### Finding the pressure that gives Ge5C7 (P3m1) the wanted density

We seek the pressure at which Ge5C7 (P3m1) attains a density of 5.454 g/cm³ to within 0.008 g/cm³, determining it through r2SCAN+rVV10 calculations in the unnamed plane-wave code. Only the settings 0, 1, 2 and 4 GPa are accessible to the calculations, which restricts the comparison to these points.

Starting at 4 GPa, one obtains 5.622 g/cm³.

The result so far was too high, and since pressure raises the density, the next run used 2 GPa, which gave 5.542 g/cm³.

Drawing a straight line through the last two points suggests roughly −0.2 GPa, so the run is made at the nearest setting, 0 GPa, which yields 5.455 g/cm³.

The result is therefore close enough to the target, and the search concluded after three runs.